The aim is the strain along [1-100] under uniaxial stress at which the mean nearest-neighbour distance of Si9Ge (R3m) comes to 2.3590 Å, within 0.0006 Å. The runs use Tersoff in LAMMPS. The accessible settings are limited to -2, -1, 0, +1 and +2 %.

Starting at 0 %, the value is 2.3555 Å.
It is known that stretching a crystal usually moves its atoms apart. The value so far is too low, so the search continues with +2 %, which yields 2.3586 Å.
This matches the target within the tolerance. The search ends here, after two runs.